### Target band gap of AsCl3 (R-3) and the corresponding pressure

The aim is to establish, by evGW0@r2SCAN calculations in VASP, the pressure at which the band gap of AsCl3 (R-3) equals 5.837 eV to within 0.100 eV. The geometries used here are those obtained from an earlier relaxation with HSE06+D3. For this study, calculations are possible at 0, 1.5, 3 and 6 GPa and at no other setting.

The first run, at 0 GPa, gives 7.082 eV.
Because the first setting was at the edge of the range and its value was too high, the remaining settings all lie in one direction. 3 GPa follows and returns 5.658 eV.
The results at 0 GPa and 3 GPa straddle the target. A run at 1.5 GPa, in between, gives 6.164 eV.
The search ends without a match. Settings 1.5 GPa and 3 GPa are adjacent and bracket the target of 5.837 eV, yet both fall outside tolerance. 3 GPa comes closest with 5.658 eV, and linear interpolation places the target at roughly 2.5 GPa.